Target: a volume per atom of 13.99 Å³ for NiRuSi4 (R-3m), within 0.02 Å³. Variable: pressure. Method: PET-OMat-S in UPET 0.3.1. Only the settings 0, 1.5, 3, 4.5 and 6 GPa are accessible to the calculations.

A first calculation at 0 GPa gives 14.34 Å³.

3 GPa is chosen next because the value so far is too high and pressure lowers the volume per atom. It gives 14.06 Å³.

The previous step went the right way but fell short. At 6 GPa, further along, the result is 13.83 Å³.

A straight line through the last two runs reaches the target at about 3.9 GPa. The nearest available setting is 4.5 GPa, which gives 13.94 Å³.

Between 3 GPa and 4.5 GPa there is no further setting, and the target of 13.99 Å³ lies between their two results. Neither result is within the tolerance. The best available result is 13.94 Å³ for 4.5 GPa. A straight line through both results crosses 13.99 Å³ at about 3.9 GPa.

Below, the complete sequence of runs is given as a table, from first to last.

| pressure (GPa) | volume per atom (Å³) |
|---|---|
| 0 | 14.34 |
| 3 | 14.06 |
| 6 | 13.83 |
| 4.5 | 13.94 |